## Searching for a wanted transverse speed of sound across crystals that contain oxygen

Among 9 crystals that contain oxygen, we look for one whose transverse speed of sound comes to 3.277 km/s, allowing 0.040 km/s either way. We calculate the transverse speed of sound with MACE-MPA-0 in MACE 0.3.16, one crystal at a time.

We already know the mean atomic mass of every candidate. It is shown in the table below.

```
candidate,structure,mean atomic mass (u)
MgPbO3,cubic perovskite,56
ScIn3O6,Pc,49
ZrTiV2O8,P1,31
AlInO3,cubic perovskite,38
AlNO4,P3_221,17
ZnGeO3,C2/m,37
TaNbO4,Pmn2_1,56
CaSnO3,R-3,41
CaLaTi2O6,Fm-3m,37
```

Let us use what is already known about crystals that contain oxygen. For these crystals, earlier results show that a higher mean atomic mass mostly comes with a lower transverse speed of sound, and this helps us decide which candidate to try.

Our first choice is MgPbO3, and the calculation gives 2.782 km/s.

Since the value is too low, a crystal with a lower mean atomic mass is chosen next. This is CaSnO3, with 41 u, and it gives 3.346 km/s.

Since the value exceeds the target, the next candidate should have a higher mean atomic mass. The calculation for ScIn3O6, whose mean atomic mass is 49 u, gives 3.279 km/s.

We can stop here: this crystal meets the target of 3.277 km/s.